# Dependence of the in-plane stress of BiSbO4 (Cmmm) on biaxial strain in the (001) plane

For BiSbO4 (Cmmm), we seek the biaxial strain in the (001) plane giving an in-plane stress of 1.8 GPa, with a tolerance of 0.4 GPa, from MACE-MPA-0 calculations carried out in MACE. Calculations are available only at -1.6, -0.8, +0.8 and +1.6 %.

The first run, at -1.6 %, gives -4.0 GPa. The value so far is too low. Since more stretching needs more tensile stress, the next run used +0.8 %, which gave 1.9 GPa.

The target of 1.8 GPa is thus met within the tolerance, and the search stops here. An interpolation between the runs puts the setting for exactly 1.8 GPa at about +0.759 %.